The question here is which share of Hf replaced by Ta brings the volume per atom of HfC (zinc blende) to 15.6 Å³, within 0.1 Å³. We answer it with PBEsol calculations in Quantum ESPRESSO. Only 0, 25, 50, 75 and 100 % are available as settings for the runs.

At 25 %, the first calculation comes out at 15.1 Å³. It is too low so far, but one run alone cannot tell us which way to move. A second run at 0 % gives 15.6 Å³. That is close enough, and the search ends.